We have 12 crystals of four elements, and we want the one whose density comes to 4.78 g/cm³, give or take 0.09 g/cm³. Each candidate gets its own PBEsol+D3(BJ) calculation in SIESTA 5.4.2. Here is the mean atomic mass of each candidate, known before the search starts.

| candidate | structure | mean atomic mass (u) |
|---|---|---|
| Mg2ZnCdO4 | P3m1 | 36.3 |
| Mg3BeHg3Te7 | R3m | 112.6 |
| In3AsPN | Imm2 | 77.4 |
| SrBiS2F | P4/nmm | 75.9 |
| GaIn4Sb2P3 | Cm | 86.5 |
| Zn3HgSe2S2 | Pmm2 | 77.3 |
| ZnAlAsSe | R3m | 61.6 |
| Mg4CdSe3S2 | I-4m2 | 51.1 |
| Rb2KAsF6 | Fm-3m | 39.9 |
| MgCd3Se2S2 | R3m | 72.9 |
| AlGaPN | R3m | 35.4 |
| ZnHgAsI | P3m1 | 116.9 |

Earlier results for crystals of four elements show that those with a higher mean atomic mass mostly have a higher density, and we use this to guide the choice.

1. First up is ZnAlAsSe, with a density of 4.55 g/cm³.
2. With the value below the target, MgCd3Se2S2 is tried next for its higher mean atomic mass of 72.9 u. The result is 4.76 g/cm³.

This is the crystal we were looking for, so the search ends here.